## Searching crystals that contain hafnium for a target density

We now ask which of 10 crystals that contain hafnium has a density of 4.44 g/cm³, within 0.20 g/cm³, calculating the density for one candidate at a time with PBEsol in VASP.

As a guide, the following table gives the known mean atomic mass of each candidate.

\begin{tabular}{lrr}
\hline
candidate & structure & mean atomic mass (u) \\
\hline
Zr2HfN3 & Immm & 67.2 \\
Hf3MoN4 & P-6m2 & 85.9 \\
HfCu2HgS4 & I-42m & 79.3 \\
Zr3HfSn4S16 & P2/m & 60.0 \\
HfNb2C & P6\_3/mmc & 94.1 \\
HfPdSi & half-Heusler & 104.3 \\
Hf4WSi5 & R-3m & 103.8 \\
Zr2HfVSe8 & Amm2 & 87.0 \\
HfVNi4Pd2Ge4 & I4mm & 80.6 \\
ZrHfSiGeS2 & P-4m2 & 72.4 \\
\hline
\end{tabular}

Since earlier results for crystals that contain hafnium mostly pair a higher mean atomic mass with a higher density, we can use the mean atomic mass to steer the search among these candidates. Our first choice is HfVNi4Pd2Ge4, for which we obtain 9.75 g/cm³. Since the result is too high, Zr3HfSn4S16 comes next. Its mean atomic mass of 60.0 u is lower. The calculation gives 4.32 g/cm³. With this result inside the tolerance, we have found the crystal we were looking for.